The question here is at which biaxial strain in the (010) plane the volume per atom of YSc3AlN5 (Cm) reaches 11.651 Å³, within 0.020 Å³. We answer it with SCAN calculations in VASP. The list of possible settings is short: -1, -0.5, 0, +0.5 and +1 %. Nothing outside that list can be run.

At 0 %, our first calculation comes out at 11.589 Å³.

Here the physics tells us where to go: stretching a crystal usually gives it more volume. Our value is too low, so we step to +0.5 % and get 11.664 Å³.

Close enough, so no further runs are needed.